# Search over pressure for a chosen electronic permittivity of HfO2 (P2_1/c)

The question here is which pressure brings the electronic permittivity of HfO2 (P2_1/c) to 4.89, within 0.01. I ran PBEsol in VASP to find it. The available runs cover 0, 3, 6 and 9 GPa and nothing in between.

I start at 3 GPa and get 4.92.

The value is too high. With a single run I cannot tell the direction, so I make a second run at 9 GPa, which gives 4.98.

Drawing a straight line through the last two results puts the target at about 0.0 GPa. At 0 GPa, the nearest setting I can use, the result is 4.89.

That is within the tolerance, so I ended the search here after three runs.